This section finds the biaxial strain in the (100) plane that gives ZrGeO4 (Pmn2_1) a minimum direct gap of 2.415 eV, within 0.020 eV. All runs used MS2 as implemented in VASP 6.6.1. Only -1.5, 0, +1.5 and +3 % are available as settings for the runs.

We started at 0 %. This gives 2.231 eV. This is too low. To find the direction, we made a second run at +3 %, which gives 1.916 eV. A straight line through the last two runs points to about −1.8 %. The run at −1.5 %, the nearest setting, gives 2.412 eV. The search stops here, since the result matches 2.415 eV within the tolerance.